**How the share of Ti replaced by Al can be chosen to give Ti (hcp) a set mean nearest-neighbour distance**

The question for Ti (hcp) is this: at which share of Ti replaced by Al does its mean nearest-neighbour distance come to 2.8708 Å, within 0.0100 Å? Calculations with EAM in LAMMPS will tell us. Here the choice is limited: a run can be performed at 0, 16.7, 83.3 and 100 %, and at no other setting.

At 0 %, the first calculation gives a value of 2.8955 Å. The first run was made at one end of the range of settings, and its value came out too high. Only settings on one side of it are left to try, so we turn next to 16.7 %, which gives 2.8947 Å. The direction was right and the step too short, so we continue to 83.3 % and find 2.8397 Å. The search ends without a setting that hits the target. The results for the neighbouring settings 16.7 % and 83.3 % bracket 2.8708 Å, but neither lies within the tolerance. Interpolating linearly between them, the target would be reached at about 46 %, while the closest actual result is that of 16.7 %, 2.8947 Å.

The table below collects all of the runs just described, listed in the order in which they were carried out.

```
share replaced (%)  mean nearest-neighbour distance (Å)
0                                                2.8955
16.7                                             2.8947
83.3                                             2.8397
```